Screening tantalum-doped crystals for a target change in volume per atom

This search looks among 12 tantalum-doped crystals for one whose change in volume per atom is -3.044 % within 0.100 %, calculating candidates one by one with CHGNet 0.3.0 in the chgnet package. Earlier calculations provide the distance to the site's neighbours for every candidate, as summarised below.

```
candidate,crystal structure,defect,mean distance to neighbours (Å)
HfCdO3,R3c,"Ta-doped, cell of 30 atoms",2.02
ZrHfO4,I4_1/a,"Ta-doped, cell of 24 atoms",1.94
ZrTiSi4,P2_1/m,"Ta-doped, cell of 24 atoms",2.77
SrPd2Ge2,I4/mmm,"Ta-doped, cell of 25 atoms",3.35
NbSi2C3,I-4m2,"Ta-doped, cell of 30 atoms",2.09
MgZnMo2O8,P2,"Ta-doped, cell of 24 atoms",1.93
FeNi3,Cu3Au type,"Ta-doped, cell of 32 atoms",2.55
Hf3TiO8,P-43m,"Ta-doped, cell of 48 atoms",1.89
ScN,rock salt,"Ta-doped, cell of 32 atoms",2.16
SnSiO4,P2_1,"Ta-doped, cell of 24 atoms",1.99
WMoO6,P4mm,"Ta-doped, −1.5% biaxial strain in the (001) plane, cell of 32 atoms",1.92
NbPO5,P4/nmm,"Ta-doped, cell of 28 atoms",1.96
```

Among tantalum-doped crystals, a larger distance to the site's neighbours has mostly gone with a smaller change in volume per atom in earlier results, which helped direct the search.

We begin with Ta-doped Hf3TiO8, which gives 0.766 %. The result is above the target, so Ta-doped FeNi3, with a larger distance to the site's neighbours of 2.55 Å, is calculated next and gives 1.792 %. With Ta-doped FeNi3, the result moves away from the target despite the rule of thumb, so the distance to the site's neighbours is not the only factor. The search goes on. Since the result lies above the target, we turn to a crystal with a larger distance to the site's neighbours, namely Ta-doped SrPd2Ge2 (3.35 Å), which yields -3.028 %. That places it within the tolerance, and the search concludes after three runs.